Locating a desired value of mean nearest-neighbour distance among crystals that contain tungsten

Which of 10 crystals that contain tungsten comes to a mean nearest-neighbour distance of 2.683 Å, within 0.030 Å, was determined through successive rev-vdW-DF2 calculations in VASP 6.6.1, one candidate per run. For all candidates, the mean atomic mass is known beforehand, as shown below.

```
candidate,structure,mean atomic mass (u)
Re2W2Te7Se,Pm,142.7
HfWSnSe6,P3m1,106.1
Ti3WTe6Se2,P3m1,104.2
TaW3Se8,Pmm2,113.7
NbW3Se8,Pmm2,106.3
W3MoS8,P-6m2,75.3
TiWO4,I-4m2,49.3
WTeSe,Pnnm,130.1
WO2F2,Pmc2_1,50.8
WMo3Te6Se2,P3m1,116.3
```

Among crystals that contain tungsten, a higher mean atomic mass has in earlier results mostly gone with a larger mean nearest-neighbour distance, which served as a guide in choosing the next candidate.

1. The search begins with WTeSe, which gives 2.608 Å.
2. Since the value falls short of the target, the next candidate is Re2W2Te7Se, whose mean atomic mass is higher at 142.7 u. Its result is 2.675 Å.

Its result meets the target of 2.683 Å within the tolerance, which identifies it as the crystal sought.